### The ionisation energy across films that contain phosphorus and the search for a match

Using PBE in CP2K 2026.2, we went through 12 films that contain phosphorus one candidate at a time, looking for one with an ionisation energy of 5.24 eV, within 0.09 eV.

Earlier calculations give the band gap for every candidate, as summarised in the following table.

```
candidate       crystal structure    film  band gap (eV)
SrCuP(11-20)             P6_3/mmc   8.3 Å           0.63
AlGaInP3(010)                Imm2   6.0 Å           0.50
In2SbP(11-20)                P3m1  17.8 Å           0.22
GaP(110)              zinc blende  15.6 Å           1.19
B2PN(11-20)                  P3m1   5.8 Å           0.88
Al2PN(11-20)                 P3m1   5.2 Å           1.43
MnCdPI(11-20)                P3m1   3.9 Å           0.57
GaAuAsP(11-20)                R3m   5.8 Å           0.28
YPbPS(110)                 P4/mmm   5.8 Å           0.36
Al3AsP2(010)                 Imm2  11.8 Å           1.09
In5As4P(11-20)                R3m   8.7 Å           0.86
GaIn5P6(10-10)               P31m  12.5 Å           1.19
```

Earlier results for films that contain phosphorus show that those with a larger band gap mostly have a higher ionisation energy, and we use this to guide the choice among them.

The first candidate is In2SbP(11-20), with an ionisation energy of 4.57 eV. The value lies below the target, so we move to MnCdPI(11-20), whose larger band gap of 0.57 eV should help. It gives 4.67 eV. To bring the result up, we pick a crystal with a larger band gap, namely In5As4P(11-20) (0.86 eV), and obtain 4.96 eV. Drawing a straight line through the last two points, we expect the target at a band gap of roughly 1.14 eV. Al3AsP2(010), at 1.09 eV, is the nearest of those remaining and gives 5.66 eV. Following a straight line through the previous two results, the target lies at a band gap of about 0.95 eV. We therefore take B2PN(11-20), whose band gap of 0.88 eV is closest among the rest, and obtain 5.26 eV. That result lies within the tolerance, which makes this crystal the one sought. The search took five runs in total.